The aim is to find the biaxial strain in the (100) plane at which HfNb2Pb3O9 (Cmmm) has a mean nearest-neighbour distance of 2.1722 Å, to within 0.0005 Å. I use LDA in VASP. I can run calculations only at the following settings: -1, 0, +1 and +2 %.

Run one, at 0 %: 2.1667 Å.

The value so far is too low. Since stretching a crystal usually moves its atoms apart, I moved to +1 %, which gives 2.1711 Å.

Right direction, but too short a step. I continue to +2 % and get 2.1724 Å.

That is within the tolerance, so the search ends here.

Table of runs, in order of execution:

```
strain (%)  mean nearest-neighbour distance (Å)
0                                        2.1667
1                                        2.1711
2                                        2.1724
```